**Finding the pressure that gives BN (wurtzite) a chosen change in volume per atom**

This section asks what pressure brings the change in volume per atom of BN (wurtzite) to −2.41 %. A tolerance of 0.09 % applies, and the calculations use PBEsol in Quantum ESPRESSO. The accessible settings are limited to 2.5, 5, 7.5 and 10 GPa.

The first setting tried is 5 GPa. It gives −1.26 %. The target lies below this value. A second run at 2.5 GPa is needed to see which way the value moves. It returns −0.65 %.

A linear estimate based on the two most recent runs gives about 9.7 GPa. The nearest setting available is 10 GPa, and the result there is −2.45 %. This result is within the tolerance. No further run is needed.